How the strain along [001] under uniaxial stress can bring Ca3TeC (Pm-3m) to a wanted mean nearest-neighbour distance

This part of the report searches for the strain along [001] under uniaxial stress that gives Ca3TeC (Pm-3m) a mean nearest-neighbour distance of 2.6802 Å, within 0.0020 Å, based on calculations with PBEsol in VASP. Only the settings -2.25, -1.5, -0.75 and 0 % were available for the runs.

At −1.5 %, the first calculation gives 2.6683 Å. Physics gives a clear hint here: stretching a crystal usually moves its atoms apart. With the value too low, the next setting to try was −0.75 %, and it produced 2.6770 Å. The previous step went the right way without getting far enough, and so the next run at 0 %, further on, gives 2.6849 Å. Neither −0.75 % nor 0 % meets the tolerance, although the target of 2.6802 Å lies between their results and the two settings are neighbours. The closest result is 2.6770 Å, from −0.75 %. Drawing a straight line between both results gives about −0.45 % for the target.